### Worked example: choosing from crystals of space group P3m1 that contain sulfur by effective hole mass

The task is to find, among 12 crystals of space group P3m1 that contain sulfur, a crystal whose effective hole mass is 0.273 mₑ within 0.020 mₑ. Each candidate is calculated in turn with r2SCAN+D3(BJ), using the unnamed plane-wave code.

The table below gives the minimum direct gap of each candidate, taken from earlier calculations.

| candidate | minimum direct gap (eV) |
|---|---|
| ZrTiSe2S2 | 0.44 |
| TiSnSe2S2 | 0.50 |
| Al8Se5S3 | 2.71 |
| Ga4TeSeS2 | 0.85 |
| HfSn2SeS5 | 1.60 |
| SnSeS | 1.79 |
| SiSeS | 1.81 |
| Al4TeSeS2 | 1.76 |
| Zr2Hf3Se7S3 | 1.32 |
| Ga8Se5S3 | 1.60 |
| ZrSn2SeS5 | 1.50 |
| In8Se5S3 | 0.96 |

In earlier results for crystals of space group P3m1 that contain sulfur, those with a larger minimum direct gap have mostly had a larger effective hole mass, so we choose candidates with this in mind.

Starting with Zr2Hf3Se7S3, the calculation gives 0.295 mₑ.

Since the value is too high, we choose In8Se5S3, with a smaller minimum direct gap of 0.96 eV, and obtain 0.272 mₑ.

This is the crystal that meets the target of 0.273 mₑ, and we stop after two runs.